For Ga2In3As3P2 (R3m), we search for the biaxial strain in the (0001) plane that gives a volume per atom of 25.213 Å³ within 0.030 Å³. The runs use PBEsol in the unnamed plane-wave code. Calculations are available only at -0.5, 0, +0.5 and +1 %.

We start at 0 %. This gives 24.863 Å³.

So far the value is too low. The next setting is +0.5 %, chosen because stretching a crystal usually gives it more volume. It gives 25.048 Å³.

The last two runs suggest, by a straight line, about +0.95 %. The closest setting we can use is +1 %. It yields 25.229 Å³.

The tolerance is met, and the search ends here.